Our task is to find, among 10 crystals of four elements, a crystal with a Debye temperature of 457.58 K, within 10.00 K. Each candidate gets its own SevenNet-l3i5 calculation in SevenNet 0.13.0. Here is the mean nearest-neighbour distance for each candidate, taken from earlier calculations.

```
candidate	structure	mean nearest-neighbour distance (Å)
Zn4SiGeO8	I-4	1.793
Hf2SiGeO8	C2/m	1.882
NaNb2AgO6	R3	2.021
Ba2TiRuO6	Fm-3m	2.180
Cu2Pt2Te3S	I4/mmm	2.675
Y6AlGaC2	Fm-3m	2.643
ZrHfGe2O8	C222	1.954
Zr2HfPb3O9	P3m1	2.131
ZrHf2SnS8	R3m	2.615
CaZrPd2Sn2	R3m	2.733
```

Earlier results for crystals of four elements show that those with a larger mean nearest-neighbour distance mostly have a lower Debye temperature. We use that to pick which candidate to try.

We start with Cu2Pt2Te3S, and its Debye temperature comes out at 216.00 K.

Too low. We move to a smaller mean nearest-neighbour distance and take ZrHfGe2O8, whose mean nearest-neighbour distance is 1.954 Å. It gives 429.10 K.

A straight line through the last two results aims at a mean nearest-neighbour distance near 1.858 Å. So we run Hf2SiGeO8, whose mean nearest-neighbour distance of 1.882 Å is the closest left, and get 594.53 K.

We stop the search at this point. Every result so far, read together with the search rule, points to a mean nearest-neighbour distance from 1.882 Å to 1.954 Å. None of the remaining candidates sits in that interval. Of everything we computed, ZrHfGe2O8 comes closest with 429.10 K.